# A target effective hole mass among crystals that contain silicon

Among 14 crystals that contain silicon, we look for an effective hole mass of 0.960 mₑ, within 0.060 mₑ. Calculations with PBEsol in GPAW handle one candidate at a time.

The following table shows the minimum direct gap of each candidate. These values come from earlier calculations.

```
candidate,structure,minimum direct gap (eV)
ZnSiCS,R3m,1.932
Hf2SiSnO8,Imm2,2.484
HfSiSn2O8,Cmm2,2.007
SiGe,Pmma,0.496
MgZnSi2N4,Pc,4.009
Na2Si2Se5,Cmcm,2.496
TiSiN2O,Cm,2.080
TiSiC2,P-4m2,0.364
ZnSiO3,R3c,3.691
TiSiO4,Pmn2_1,1.662
SiS2,P6_222,1.944
ZnSiO3,Pnma,3.730
Y2Si2O7,C2/m,4.851
Si2GeSnO8,C2/m,2.506
```

The choice of candidates draws on a trend seen in crystals that contain silicon. There, a larger minimum direct gap mostly goes with a larger effective hole mass. First up is ZnSiCS, with a result of 0.478 mₑ. The result falls short. We turn to a crystal with a larger minimum direct gap: Si2GeSnO8, at 2.506 eV. Its result is 1.306 mₑ. The last two results define a straight line. It reaches the target at a minimum direct gap of roughly 2.266 eV. TiSiN2O, at 2.080 eV, is the nearest candidate left, and it gives 1.535 mₑ. With TiSiN2O, the value went the wrong way. The minimum direct gap clearly does not tell the whole story. We continue. Since the value is too high, SiS2 is tried next for its smaller minimum direct gap of 1.944 eV. It gives 0.945 mₑ. It lies within the tolerance, so this is the crystal that was sought. The search took four runs.